Progress on a search of crystals of space group Cmmm by transverse speed of sound

The question is which of 11 crystals of space group Cmmm has a transverse speed of sound of 2.26 km/s, within 0.06 km/s. We calculate the transverse speed of sound with PET-OMat-S in UPET, one candidate at a time.

Below are the values of mean nearest-neighbour distance for all candidates, as obtained in earlier calculations.

| candidate | mean nearest-neighbour distance (Å) |
|---|---|
| NiCu9Pt2 | 2.5503 |
| NiIr2RuSi8 | 2.4092 |
| AlIn3Pd2 | 2.6830 |
| Co2WMo | 2.6346 |
| AlIn3Ni2 | 2.5663 |
| Li2CdCo6Si3 | 2.4052 |
| ScTaIn2 | 3.0417 |
| Al8Ni5Cu2Ru | 2.5145 |
| LaCu2Pt3 | 2.6922 |
| AlIn3Pt2 | 2.6766 |
| NbAlSe2O2 | 2.1395 |

We let earlier results guide the search. For crystals of space group Cmmm, those with a larger mean nearest-neighbour distance have mostly shown a lower transverse speed of sound.

1. The first candidate is Co2WMo, and its transverse speed of sound comes out as 2.97 km/s.
2. That is too high, so the next candidate should have a larger mean nearest-neighbour distance. We chose ScTaIn2, whose mean nearest-neighbour distance is 3.0417 Å, and it gives 2.23 km/s.

This crystal meets the target within the tolerance, so no further candidates were needed after two runs.